Screening crystals of space group P3m1 for a target minimum direct gap

Of 13 crystals of space group P3m1, which reaches a minimum direct gap of 0.42 eV (tolerance 0.10 eV)? Each candidate is calculated in turn with PBE in CP2K.

Candidates and their formation energy from prior calculations:

```
candidate   formation energy (eV/atom)
ScB2N3                          -0.708
La2YAlO6                        -2.961
AlB2N3                          -0.957
SiGe3                            0.038
Pb6TeSe5                        -0.458
ZrSi7C8                         -0.180
Al3AsP2                         -0.597
AlGa4InN6                       -0.502
Zn2Hg2SeS3                      -0.459
Zn3Cd5SeS7                      -0.688
CaZnO2                          -2.017
Zn3Te2Se                        -0.548
YAlN2                           -1.238
```

Guide for the search: in crystals of space group P3m1, earlier results pair a higher formation energy mostly with a smaller minimum direct gap.

The first candidate, ScB2N3, gives 1.37 eV.

Since the value is above the target, ZrSi7C8 follows, with its higher formation energy of -0.180 eV/atom. It gives 1.01 eV.

The result is too high. The next candidate is SiGe3, with a higher formation energy of 0.038 eV/atom. It gives 0.15 eV.

No crystal found. The results and the search rule place the formation energy of the wanted crystal between -0.180 eV/atom and 0.038 eV/atom. None of the remaining untried candidates lies in that interval. Nearest value: 0.15 eV, for SiGe3.